Task: determine the strain along [001] under uniaxial stress for which the volume per atom of HfMo3N4 (C2/m) equals 10.126 Å³ to within 0.008 Å³, using PBEsol calculations in VASP 6.6.1. Only -3, -2, -1 and 0 % may be used as settings for the runs.

The first run, at 0 %, gives 10.231 Å³.

The current result is too high. Given that stretching a crystal usually gives it more volume, -2 % is the sensible next choice, and it yields 10.126 Å³.

This falls within the tolerance, which ends the search.